We sought, among 13 crystals of two elements, a crystal with a Young's modulus of 305.3 GPa, within 20.0 GPa. The Young's modulus was calculated for one candidate at a time with MS2 in VASP. The table below gives the mean nearest-neighbour distance of each candidate, taken from earlier calculations.

| candidate | mean nearest-neighbour distance (Å) |
|---|---|
| ScN (rock salt) | 2.249 |
| GaN (rock salt) | 2.103 |
| InAs (zinc blende) | 2.641 |
| TaN (rock salt) | 2.193 |
| HfN (rock salt) | 2.248 |
| HfC (rock salt) | 2.306 |
| PbS (rock salt) | 2.964 |
| SnSb (rock salt) | 3.036 |
| SiPb (zinc blende) | 2.696 |
| TiN (rock salt) | 2.117 |
| PbSe (rock salt) | 3.068 |
| TaC (rock salt) | 2.224 |
| GaN (wurtzite) | 1.935 |

Previous results for crystals of two elements show a general tendency for the Young's modulus to be lower when the mean nearest-neighbour distance is larger, and candidates were chosen with this in mind. For PbSe, taken first, the result is 76.6 GPa. The value lies below the target. The next candidate, SiPb, has a smaller mean nearest-neighbour distance of 2.696 Å and yields 67.2 GPa. The result for SiPb moved away from the target, contrary to the rule of thumb, so the mean nearest-neighbour distance is evidently not the only factor. Being below the target, this result points to a smaller mean nearest-neighbour distance. TaN, with 2.193 Å, was therefore calculated next and gives 315.2 GPa. This crystal meets the requirement, and no further candidates were examined.